**Target volume per atom of MgCd2Se3 (P3m1): scan over strain along [1-100] under uniaxial stress**

The volume per atom of MgCd2Se3 (P3m1) was to be brought to 27.384 Å³, within 0.020 Å³, by choice of the strain along [1-100] under uniaxial stress. The runs used PBEsol in GPAW 26.7.0. Only the settings 0, +1.5, +3 and +4.5 % were available for the runs.

At +1.5 %, the first run gave 27.488 Å³. The next setting, 0 %, was chosen on the side indicated by the fact that stretching a crystal usually gives it more volume, as the value so far was too high. It gave 27.376 Å³. The result fell within the tolerance, and no further runs were needed. Interpolated between the runs, exactly 27.384 Å³ would have been reached at about +0.11 %.